Here we search among 10 crystals that contain gallium for a formation energy of −0.36 eV/atom. A result within 0.05 eV/atom counts as a match. We calculate the candidates one after another with LDA in CP2K 2026.2.

To guide the search, we can use the mean atomic mass, which is known for all candidates. Here it is:

| candidate | mean atomic mass (u) |
|---|---|
| GaInSb2 (C222) | 107.0 |
| AlGaSbAs (I2_12_12_1) | 73.3 |
| Ga2In2BiSbP2 (P3m1) | 95.2 |
| Al3Ga3SbAs5 (P3m1) | 65.5 |
| GaInSbAs (Cm) | 95.3 |
| Al2GaBN4 (Pmm2) | 23.8 |
| GaCuTeS (Cc) | 73.2 |
| ScAl4GaIn2N8 (Cm) | 35.3 |
| Ga2AsN (P3m1) | 57.1 |
| Ga2InBiAs2 (P3m1) | 102.2 |

Earlier results for crystals that contain gallium show that those with a higher mean atomic mass mostly have a higher formation energy as well. We can use this to guide our choice among the candidates.

We begin the search with GaInSb2. The result is 0.01 eV/atom.

Since the value exceeds the target, the next candidate should have a lower mean atomic mass. The calculation for Ga2In2BiSbP2, whose mean atomic mass is 95.2 u, gives −0.01 eV/atom.

To bring the value down, a crystal with a lower mean atomic mass is needed. AlGaSbAs, with a mean atomic mass of 73.3 u, gives −0.28 eV/atom.

If we draw a straight line through the last two results, it reaches the target at a mean atomic mass of roughly 66.8 u. The closest remaining candidate is Al3Ga3SbAs5 (65.5 u), which gives −0.36 eV/atom.

This matches the target of −0.36 eV/atom, so this crystal is the one we were looking for. The search took four runs.